The question is at which pressure the lattice parameter a of WMoN (R3m) reaches 2.8733 Å, within 0.0008 Å, and r2SCAN calculations in VASP 6.6.1 are used to find it. The calculations can only be done at 0, 1.5, 3, 4.5 and 6 GPa, not at values in between.

The search begins at 0 GPa, which gives 2.8813 Å. Because pressure usually shortens the lattice parameters, a result that is too high points toward 3 GPa. Running that setting gives 2.8730 Å. The result is within the tolerance, which ends the search after two runs.